At which biaxial strain in the (010) plane does the volume per atom of Ga4GeO8 (C2/m) reach 11.15 Å³, within 0.03 Å³? We answer this with MACE-MPA-0 calculations in MACE. Only the settings -2, -1, 0, +1 and +2 % are available, so the search is limited to these values.

Run one is at 0 %. It gives 11.30 Å³. The current value is too high. From physics, stretching a crystal usually gives it more volume. That points us to -1 %, and the run gives 11.15 Å³. This meets the target of 11.15 Å³ within the tolerance. The search is complete.